### Picking a crystal with a set elastic constant C33 from crystals of space group I4mm

To find a crystal among 10 crystals of space group I4mm with an elastic constant C33 of 490.57 GPa (within 20.00 GPa), I calculated candidates one at a time using PET-OMAD-S in UPET 0.3.1. Here is the volume per atom for each candidate, taken from earlier calculations:

| candidate | volume per atom (Å³) |
|---|---|
| Mg4PbSe2S3 | 21.360 |
| La2Sc2SiSn | 26.240 |
| Zr2Hf2TiN5 | 11.190 |
| CuAgSn | 17.312 |
| TaNbWC3 | 10.749 |
| AlCu2Ag2 | 14.108 |
| SrMg2InGe | 24.939 |
| LaIrSi3 | 17.672 |
| Ba3Zr2Te3S4 | 30.794 |
| TaW4Si9Ge | 13.724 |

For crystals of space group I4mm, earlier results suggest that a larger volume per atom usually comes with a lower elastic constant C33, so the choice follows that trend.

1. Starting with LaIrSi3, the result is 216.88 GPa.
2. That is too low, so a crystal with a smaller volume per atom comes next: Zr2Hf2TiN5, whose volume per atom is 11.190 Å³. It gives 531.66 GPa.
3. Since the result is above the target, I picked TaW4Si9Ge, with a larger volume per atom of 13.724 Å³, and got 464.97 GPa.

After three runs, I have to report no hit. The guiding rule, together with what the runs gave, puts the volume per atom of the wanted crystal between 11.190 Å³ and 13.724 Å³, with 490.57 GPa as the aim. No candidate left untried falls there. Nearest was TaW4Si9Ge, with 464.97 GPa.